**Locating a wanted volume per atom among crystals that contain silver**

The task is to find which of 13 crystals that contain silver has a volume per atom of 29.395 Å³, to within 0.700 Å³. Calculations with rSCAN in GPAW 26.7.0 give the volume per atom of one candidate at a time. We already know the mean atomic mass of every candidate and list it below.

```
candidate,structure,mean atomic mass (u)
Li7AgO4,P-43m,18
CdAg,CsCl type,110
AgGaS2,I-42d,60
LaAg,CsCl type,123
AgSn,P3m1,113
AgBr,zinc blende,94
ScAg,CsCl type,76
NbAg,CsCl type,100
SrAg2Te2,P-3m1,112
SrAg2Se2,P-3m1,92
AgPb3,Fm-3m,182
Li2AlAg,F-43m,37
ScAgF4,R-3m,38
```

The choice follows a trend from earlier results for crystals that contain silver: those with a higher mean atomic mass mostly have a larger volume per atom.

For the first candidate, AgGaS2, the calculation gives 21.641 Å³. The result falls short of the target. We turn to a crystal with a higher mean atomic mass, SrAg2Te2 with 112 u, and obtain 29.443 Å³. This meets the target of 29.395 Å³, so this crystal is the one sought.